Locating a chosen band gap among crystals that contain magnesium

Among 8 crystals that contain magnesium, we look for one whose band gap comes to 2.930 eV, allowing 0.200 eV. The band gap is obtained with HSE06 in VASP 6.6.1, candidate by candidate. Relaxation of the crystal structures had been carried out with r2SCAN before the present calculations. For every candidate the mean atomic mass is known in advance. The values are given below.

| candidate | structure | mean atomic mass (u) |
|---|---|---|
| MgCd3S4 | I-42m | 61.22 |
| MgZn2HgTe4 | P-4m2 | 108.26 |
| MgGeAs2 | R-3m | 61.69 |
| Mg5ZnO6 | P4/mmm | 23.57 |
| MgHg3O4 | Cmmm | 86.26 |
| MgGeAsP | I2_12_12_1 | 50.71 |
| LiMg2InS4 | I-42m | 37.33 |
| Mg5Se4S | Immm | 46.95 |

Earlier results for crystals that contain magnesium show that those with a higher mean atomic mass mostly have a smaller band gap. This trend guides the choice of candidates. For Mg5ZnO6, the first candidate, the calculation gives 4.700 eV. The result lies above the target. The next candidate therefore has a higher mean atomic mass, namely MgGeAsP at 50.71 u, and gives 1.985 eV. Drawing a straight line through the last two points, one expects the target at a mean atomic mass of roughly 41.26 u. The nearest remaining crystal is LiMg2InS4, with 37.33 u, which yields 3.840 eV. Fitting a straight line to the last two results gives about 43.89 u as the mean atomic mass for the target. With 46.95 u, Mg5Se4S is the nearest candidate left, and it comes out at 2.688 eV. In this case the search yields no crystal that meets the requirement. According to the calculations and the rule that directed the choice of candidates, the mean atomic mass sought lies between 37.33 u and 46.95 u. None of the untried crystals has a value there. The closest of the results, 2.688 eV, was obtained for Mg5Se4S in the course of four runs.